Ti4Nb3Al9 (P4/mmm): the biaxial strain in the (001) plane is sought at which the volume per atom equals 15.61 Å³ within 0.02 Å³. Runs use PET-OMAD-S in UPET. The available settings are limited to -3, -2, -1 and 0 %.

Run 1 at 0 % yields 15.96 Å³. The value is too high. Since stretching a crystal usually gives it more volume, the next setting is -2 %, which gives 15.62 Å³. The target is 15.61 Å³, and this result is within tolerance. The search ends after two runs.